## Which biaxial strain in the (0001) plane gives GeO2 (P3_121) the wanted volume per atom

Finding the biaxial strain in the (0001) plane at which the volume per atom of GeO2 (P3_121) is 13.301 Å³, within 0.060 Å³, took several PET-OMAD-S calculations in UPET 0.3.1, which I describe below. Runs are possible only at -3, -1.5, 0, +1.5 and +3 %, so that is the set of settings to choose from.

The first run, at 0 %, gave 13.607 Å³. Since the value was too high and stretching a crystal usually gives it more volume, the sensible next step was -3 %. It gave 12.971 Å³. A straight line through the last two runs reaches the target at about -1.4 %, and the nearest setting available is -1.5 %, which gave 13.289 Å³. Since this lies within the tolerance, the search was complete after three runs.

To keep things in one place, I have collected all of those runs below, in the order they were made.

```
strain (%)  volume per atom (Å³)
0                         13.607
-3                        12.971
-1.5                      13.289
```